Calculations with MACE-MPA-0 in MACE are used to determine the share of Ge replaced by Si at which the lattice parameter a of ZrGe2 (Cmcm) comes to 3.7002 Å, within a tolerance of 0.0050 Å. The settings available for the runs are limited to 0, 25, 62.5, 75 and 100 %.

A first calculation at 75 % returns 3.7323 Å. The result is too high, but a single run leaves the direction open. A second calculation at 62.5 % gives 3.7418 Å. Turning back to the other side follows from the last step having gone the wrong way. At 100 % the result is 3.6989 Å. That is within the tolerance around the target of 3.7002 Å, which brings the search to an end.

For reference, every run discussed so far is collected in the following table, in the order in which it was carried out.

| share replaced (%) | a (Å) |
|---|---|
| 75 | 3.7323 |
| 62.5 | 3.7418 |
| 100 | 3.6989 |